Among 9 crystals of space group I4_1/amd that contain silicon, we look for one with an elastic constant C33 of 522 GPa, to within 20 GPa. Candidates are calculated one after another with MACE-MPA-0 in MACE.

From earlier calculations, the mean nearest-neighbour distance of every candidate is known. The values are:

| candidate | mean nearest-neighbour distance (Å) |
|---|---|
| ThSiO4 | 1.779 |
| WMoSi4 | 2.610 |
| CoPtSi4 | 2.370 |
| HfSiO4 | 1.721 |
| NbWSi4 | 2.632 |
| CoRuSi4 | 2.355 |
| HfSiS4 | 2.211 |
| VWSi4 | 2.577 |
| CoPdSi4 | 2.360 |

Among crystals of space group I4_1/amd that contain silicon, a larger mean nearest-neighbour distance has mostly gone with a higher elastic constant C33 in earlier results. The search uses this as a guide.

The search begins with HfSiS4, which gives 182 GPa.

To raise the result, NbWSi4 is taken next, with a larger mean nearest-neighbour distance of 2.632 Å. It gives 591 GPa.

Linear estimate: mean nearest-neighbour distance about 2.561 Å. Nearest remaining candidate: VWSi4, 2.577 Å. Result: 529 GPa.

This is the crystal that was looked for. The search took three runs.